### Pressure as a control on the density of AlAgS2 (I-42d)

We ask at which pressure the density of AlAgS2 (I-42d) reaches 4.05 g/cm³, within 0.01 g/cm³, and answer with r2SCAN calculations in VASP. Runs are available at 0, 1, 2 and 3 GPa and at no other setting.

A first calculation at 0 GPa gives 3.90 g/cm³. The value so far is too low. Since pressure raises the density, the search moves to 1 GPa, which gives 3.96 g/cm³. Since the last step goes the right way but stops short, we move on to 2 GPa and get 4.01 g/cm³. Drawing a straight line through the last two results places the target near 2.8 GPa. We take 3 GPa, the nearest setting we can use, and obtain 4.06 g/cm³. The setting 3 GPa gives 4.06 g/cm³ and so meets the target. We stop after four runs.